**Matching a required volume per atom within crystals that contain hafnium**

Which of 11 crystals that contain hafnium has a volume per atom of 27.48 Å³, within 0.50 Å³? We calculate the volume per atom one candidate at a time with PBE in VASP.

The table lists each candidate with its known mean atomic mass.

| candidate | structure | mean atomic mass (u) |
|---|---|---|
| Hf3SnS4 | I4/mmm | 98 |
| Hf3Si2N | P4mm | 101 |
| HfH | CsCl type | 90 |
| HfC | P6_3/mmc | 95 |
| NaHf | rock salt | 101 |
| Hf2Ge3 | P-3m1 | 115 |
| HfB | P6/mmm | 95 |
| NdHf | Fd-3m | 161 |
| NdHf | P4/nmm | 161 |
| Hf4C | P2/m | 145 |
| HfSi2B2 | P-6m2 | 51 |

Guided by earlier results for crystals that contain hafnium, in which the volume per atom is mostly larger where the mean atomic mass is higher, the search proceeds accordingly.

We start with Hf3SnS4, which gives 24.71 Å³. The value is too low. Next comes Hf2Ge3, with a higher mean atomic mass of 115 u, giving 21.24 Å³. The rule of thumb fails for Hf2Ge3, whose result moved away from the target. The mean atomic mass alone does not decide the outcome. Since the value lies below the target, we choose NdHf (Fd-3m), a crystal with a higher mean atomic mass (161 u). It returns 27.42 Å³. This is the crystal sought, and the search ends after three runs.